This search looks for the biaxial strain in the (0001) plane that brings the in-plane stress of ZrHfS4 (P-3m1) to -1.23 GPa within 0.30 GPa. All runs use PBE+D3(BJ) in VASP. For now, the runs are limited to the settings -1.6, -0.8, +0.8 and +1.6 %.

The search begins at +0.8 %, which gives 1.25 GPa.

The value so far is too high. Because more stretching needs more tensile stress, the next run uses -1.6 %, which gives -2.87 GPa.

A straight line through the last two runs reaches the target at about -0.64 %. The nearest available setting is -0.8 %, which gives -1.41 GPa.

Being within the tolerance, this result concludes the search.